10 crystals that contain bromine are candidates. Target density: 4.304 g/cm³, within 0.100 g/cm³. Each is calculated in turn with MS2 in GPAW.

Each candidate with its known mean atomic mass:

| candidate | mean atomic mass (u) |
|---|---|
| CuBr (P6_3/mmc) | 71.72 |
| Tl2BrCl (R-3m) | 131.03 |
| AgBr (rock salt) | 93.89 |
| KBr (rock salt) | 59.50 |
| CuBr (wurtzite) | 71.72 |
| Cs2IBr (P4/mmm) | 118.16 |
| Na3BrCl2 (P-6m2) | 36.63 |
| Na3LiBr4 (P-43m) | 49.44 |
| RbBr (rock salt) | 82.69 |
| In2BrCl (R-3m) | 86.25 |

For crystals that contain bromine, earlier results link a higher mean atomic mass mostly to a higher density, which guides the next choice. Start with AgBr. Its density is 6.515 g/cm³. The result is too high, so Na3LiBr4 follows, its mean atomic mass lower at 49.44 u. Result 2.561 g/cm³. The value lies below the target, and a candidate with a higher mean atomic mass is taken: RbBr (82.69 u), which gives 3.295 g/cm³. The result is too low, so In2BrCl follows, its mean atomic mass higher at 86.25 u. Result 4.259 g/cm³. This is the crystal sought, found after four runs.